CsF (rock salt): finding the strain along [001] under uniaxial stress that gives the wanted volume per atom

At which strain along [001] under uniaxial stress does the volume per atom of CsF (rock salt) come to 26.358 Å³, within 0.020 Å³? We run PBEsol calculations in GPAW to find out. At present the workflow accepts just the settings -0.8, 0, +0.8 and +1.6 %.

The first run, at +0.8 %, gives 26.603 Å³.

The result so far is too high. Since stretching a crystal usually gives it more volume, the search moves to −0.8 %, which gives 26.362 Å³. This is within the tolerance, so the search ends.